Selecting among crystals of space group Cmm2 by maximum zone-centre phonon frequency without LO shift

Using MACE-MPA-0 in MACE 0.3.16, we calculate the maximum zone-centre phonon frequency without LO shift of 10 crystals of space group Cmm2 one by one until a value of 698 cm⁻¹, within 20 cm⁻¹, is found.

The mean atomic mass, known beforehand for all candidates, is given in the table below.

| candidate | mean atomic mass (u) |
|---|---|
| Ta2NbW3 | 167.72 |
| Al7CoCu4 | 41.83 |
| Ti2NbVO8 | 30.63 |
| Zr2Ta5NbSi4 | 107.70 |
| Ba3HfTi2O9 | 55.35 |
| TaAu3Te2S2 | 136.40 |
| HfGeSn2O8 | 51.38 |
| ZrSiSn2O8 | 40.39 |
| TiSiSn2O8 | 36.78 |
| HfSiSn2O8 | 47.67 |

Earlier results for crystals of space group Cmm2 link a higher mean atomic mass to a lower maximum zone-centre phonon frequency without LO shift in most cases, and the candidates are chosen accordingly.

The first candidate is TiSiSn2O8, with a calculated maximum zone-centre phonon frequency without LO shift of 789 cm⁻¹. Since the result exceeds the target, the next candidate has a higher mean atomic mass. This is Ba3HfTi2O9 (55.35 u), which gives 745 cm⁻¹. The value is too high. We therefore turn to Zr2Ta5NbSi4, whose mean atomic mass is higher at 107.70 u, and obtain 330 cm⁻¹. The search ended without a match. The results so far and the rule that guided the search place the wanted crystal at a mean atomic mass between 55.35 u and 107.70 u, but none of the untried candidates falls in that range. The closest value came from Ba3HfTi2O9, at 745 cm⁻¹.